We want the biaxial strain in the (001) plane at which CrPbO4 (Cmmm) has a volume per atom of 11.574 Å³, give or take 0.010 Å³. To find it we run PBEsol calculations with VASP 6.6.1. What we have to work with is a fixed set of settings, namely -1, -0.5, 0, +0.5 and +1 %.

We start at +1 %, which gives 11.868 Å³. What we have so far is too high. Physics helps here: stretching a crystal usually gives it more volume. Following that, the next setting is +0.5 %, and it gives 11.793 Å³.

From the last two runs, a straight line suggests about -0.96 %. So -1 % is next, being the nearest we have, and it comes out at 11.578 Å³. So we have hit the target of 11.574 Å³ within the tolerance, and it took three runs in total.

Putting it all in one place, the table shows the runs from above in the same order as they were carried out.

```
strain (%)  volume per atom (Å³)
1                         11.868
0.5                       11.793
-1                        11.578
```